We look for the biaxial strain in the (0001) plane at which the band gap of W4Se5S3 (P3m1) reaches 0.82 eV within 0.04 eV, and answer this with HSE06@PBE calculations in GPAW. Before these calculations, the crystal structures are relaxed with r2SCAN+D3(BJ). Calculations are possible at -2, -1, 0, +1 and +2 % and at no intermediate or further settings.

The first run, at 0 %, gives 1.16 eV.

The value is too high. With only one run we cannot tell the direction, so we try +2 % as well and obtain 0.75 eV.

The runs at 0 % and +2 % enclose the target. A run at +1 %, between them, yields 0.95 eV.

Neither +1 % nor +2 % gives a result within the tolerance, although the target of 0.82 eV lies between them and no setting exists in between. The nearest result belongs to +2 %, with 0.75 eV, and a straight line through both results meets the target at approximately +1.7 %.